## Searching crystals of space group R3m for a target mean nearest-neighbour distance

This entry looks for a mean nearest-neighbour distance of 1.7125 Å, to within 0.0300 Å, among 12 crystals of space group R3m, calculating one candidate at a time with PBEsol in GPAW. Candidates and their known mean atomic mass:

| candidate | mean atomic mass (u) |
|---|---|
| Cd2TeSe | 108 |
| BeGeAsP | 47 |
| CuAgBr2 | 83 |
| TaMnB4 | 47 |
| NbMoSiC | 57 |
| ScBN2 | 21 |
| Hf2GeSn | 137 |
| Ti2TaMoC4 | 53 |
| KMoSO | 46 |
| MoSiC2 | 37 |
| NiSe | 69 |
| MgRuP2 | 47 |

Guiding the choice: in earlier results for crystals of space group R3m, those with a higher mean atomic mass mostly had a larger mean nearest-neighbour distance. A first calculation on MgRuP2 returns 2.3008 Å. Above target, so the next pick is ScBN2, whose mean atomic mass, 21 u, is lower. Result: 1.6977 Å. Close enough to 1.7125 Å. This crystal is the one, found after two runs.